Calculations with r2SCAN in the unnamed code were made, one candidate at a time, to find which of 10 crystals of three elements had a transverse speed of sound of 2.3 km/s within 0.1 km/s.

The candidates, with their mean nearest-neighbour distance from earlier calculations, were as follows.

| candidate | mean nearest-neighbour distance (Å) |
|---|---|
| Ta3Al2W3 (R32) | 2.61 |
| FeRuTe4 (P2/m) | 2.58 |
| Al3CoCu (P3m1) | 2.41 |
| TiNiO3 (R-3) | 1.90 |
| FeCo2Pb (Heusler) | 2.63 |
| Ta2CuW (P4/mmm) | 2.74 |
| Si4SnC5 (I-4m2) | 1.92 |
| In4CoPd (P4/mmm) | 2.69 |
| VWC2 (Pmm2) | 2.15 |
| ThVB4 (Cmmm) | 2.03 |

The candidates were ordered using earlier results for crystals of three elements: in those, a larger mean nearest-neighbour distance mostly meant a lower transverse speed of sound. For ThVB4, the first candidate, the transverse speed of sound came out as 4.8 km/s. Since the value exceeded the target, Ta3Al2W3, with its larger mean nearest-neighbour distance of 2.61 Å, was taken next, giving 2.5 km/s. Drawing a straight line through the last two results gave a mean nearest-neighbour distance of about 2.66 Å. In4CoPd, at 2.69 Å, was closest among those left and gave 2.0 km/s. From the last two results, a linear estimate placed the target near a mean nearest-neighbour distance of 2.64 Å. The candidate closest to this, FeCo2Pb with 2.63 Å, gave 2.3 km/s. This one fell within the tolerance and was taken as the result of the search for 2.3 km/s.